### The biaxial strain in the (001) plane at which Pb2SeS (P4/mmm) attains a prescribed band gap

The biaxial strain in the (001) plane is varied until the band gap of Pb2SeS (P4/mmm) lies within 0.010 eV of 0.471 eV. The band gap is obtained with PBEsol in GPAW 26.7.0 with local orbitals. The crystal structures had been relaxed beforehand with a different method, PBE. Only the settings -1.2, 0, +1.2 and +2.4 % are available for calculation.

Starting at 0 %, the result is 0.330 eV.

This is below the target. Since one run gives no direction, a second is made at +1.2 %. The result is 0.405 eV.

The last two runs, joined by a straight line, point to about +2.3 %. The closest available setting, +2.4 %, gives 0.465 eV.

The target is met within the tolerance. The search ends with this run.